The question is this. Which of 12 crystals of space group Ima2 has a mean nearest-neighbour distance of 2.65 Å, within 0.03 Å? The mean nearest-neighbour distance is calculated for one candidate at a time, with PBEsol in VASP 6.6.1. Below, the candidates appear with their known mean atomic mass.

| candidate | mean atomic mass (u) |
|---|---|
| MgZnO2 | 30 |
| CO2 | 15 |
| Al2PN | 25 |
| TaGeP2Cl | 70 |
| Al3GaSbAs3 | 62 |
| InBAsP | 58 |
| GaAlAs2 | 62 |
| FeGePb | 112 |
| SrTaP2I | 91 |
| MnFeB | 41 |
| ZrSnN2 | 59 |
| BaSrHgBi2 | 169 |

We draw on earlier results for crystals of space group Ima2. In these, a higher mean atomic mass usually comes with a larger mean nearest-neighbour distance. The search is guided accordingly. We begin with GaAlAs2. The result is 2.46 Å. The value is too low. A higher mean atomic mass is called for, so SrTaP2I comes next (91 u). The result is 2.63 Å. The search is complete after two runs. This is the crystal sought.